# Finding the strain along [11-20] under uniaxial stress that gives ScInN2 (R3m) the wanted band gap

Here's a search for the strain along [11-20] under uniaxial stress at which ScInN2 (R3m) has a band gap of 1.229 eV (tolerance 0.005 eV). All runs are PBEsol, done in Quantum ESPRESSO 7.5. Runs are limited to 0, +0.75, +1.5 and +2.25 %, and no other settings are available.

Starting at 0 %, the result is 1.265 eV.

Since the first run used an extreme setting and its value was too high, the search can only move one way from there. The next run, with +0.75 %, gave 1.230 eV.

+0.75 % does it, with 1.230 eV. The target of 1.229 eV was reached in two runs.